Search over pressure for a chosen density of states near the Fermi level of Hf5Nb3 (Pm)

The aim was to find the pressure at which the density of states near the Fermi level of Hf5Nb3 (Pm) reached 1.013 states/eV per atom, within 0.005 states/eV per atom. Calculations with WC in PySCF were used. The crystal structures had been relaxed with LDA before these calculations. Runs were possible only at 0, 5, 10, 15 and 20 GPa.

At 5 GPa, the first run gave 1.082 states/eV per atom.
One run above the target left the direction open, so the next was made at 0 GPa. It gave 1.119 states/eV per atom.
A straight line through the two latest runs gave about 14.3 GPa for the target, so the next run was at 15 GPa, the closest available. It gave 1.033 states/eV per atom.
From a straight line through the last two points, the target lay at about 18.5 GPa. A run at the nearest available setting, 20 GPa, returned 1.011 states/eV per atom.
As this lay within the tolerance, the search stopped here, having used four runs.